This page tracks a search through 9 crystals that contain gallium for an estimated Vickers hardness of 3.72 GPa within 0.20 GPa, with each candidate calculated separately in GPAW at the r2SCAN+D3(BJ) level. Below is the volume per atom of every candidate as obtained in earlier calculations.

```json
[
  {"candidate": "GaIn3Sb2P2 (Amm2)", "volume per atom (Å³)": 28.192},
  {"candidate": "AlGaInSb3 (P3m1)", "volume per atom (Å³)": 30.539},
  {"candidate": "AlGa2P3 (I-4m2)", "volume per atom (Å³)": 20.321},
  {"candidate": "AlGaSbP (Pmm2)", "volume per atom (Å³)": 24.189},
  {"candidate": "AlGaSbAs (Pmm2)", "volume per atom (Å³)": 25.520},
  {"candidate": "GaBP2 (P-4m2)", "volume per atom (Å³)": 15.650},
  {"candidate": "GaIn3Sb4 (Amm2)", "volume per atom (Å³)": 32.818},
  {"candidate": "GaAlP2 (P-4m2)", "volume per atom (Å³)": 20.325},
  {"candidate": "AlGa2As3 (I-4m2)", "volume per atom (Å³)": 22.611}
]
```

For crystals that contain gallium, earlier results suggest that the volume per atom and the estimated Vickers hardness mostly move in opposite directions, so those with a larger volume per atom tend to have a lower estimated Vickers hardness. This guides the choice. Starting with AlGa2P3, the estimated Vickers hardness is 8.26 GPa. Because the result is too high, we choose GaIn3Sb2P2 next, whose volume per atom of 28.192 Å³ is larger. Its value is 4.38 GPa. From a straight line through the previous two points, the target should correspond to a volume per atom near 29.531 Å³. AlGaInSb3, with 30.539 Å³, is the closest candidate left and comes out at 4.26 GPa. The target lies below this value. The next crystal should have a larger volume per atom, and GaIn3Sb4, at 32.818 Å³, is chosen. Its result is 3.63 GPa. That matches the target of 3.72 GPa closely enough, and this crystal is the one the search was after.